### A crystal with a wanted electronic permittivity among crystals of three elements

Among 9 crystals of three elements, we search for one with an electronic permittivity of 4.8 within 0.1, calculating each candidate separately with PBEsol in the unnamed code.

Before starting, we collect the band gap of each candidate from earlier calculations in a table.

```json
[
  {"candidate": "MgZn4S5", "structure": "I-4m2", "band gap (eV)": 2.245},
  {"candidate": "LaYO3", "structure": "C2/m", "band gap (eV)": 3.899},
  {"candidate": "Ba4ClF7", "structure": "Pm", "band gap (eV)": 6.017},
  {"candidate": "Ge2SiN4", "structure": "I-42d", "band gap (eV)": 2.560},
  {"candidate": "Ba5Br8Cl2", "structure": "P4/n", "band gap (eV)": 4.268},
  {"candidate": "AlInO3", "structure": "P6_3/mmc", "band gap (eV)": 2.285},
  {"candidate": "HfGeO4", "structure": "I4_1/amd", "band gap (eV)": 4.176},
  {"candidate": "ZrHf3O8", "structure": "P2/m", "band gap (eV)": 3.772},
  {"candidate": "Pb5Br8Cl2", "structure": "P4/n", "band gap (eV)": 2.479}
]
```

Since earlier results for crystals of three elements show that a larger band gap mostly comes with a lower electronic permittivity, the band gap serves as a guide. Starting with MgZn4S5, the calculation gives an electronic permittivity of 5.6. Too high, then. Next is Ge2SiN4, whose band gap of 2.560 eV is larger, and it yields 5.4. Next, a linear estimate gives a band gap of about 3.505 eV, and ZrHf3O8, with 3.772 eV, is the closest candidate left. It gives 4.9. That result matches the target of 4.8, and the search stops after three runs.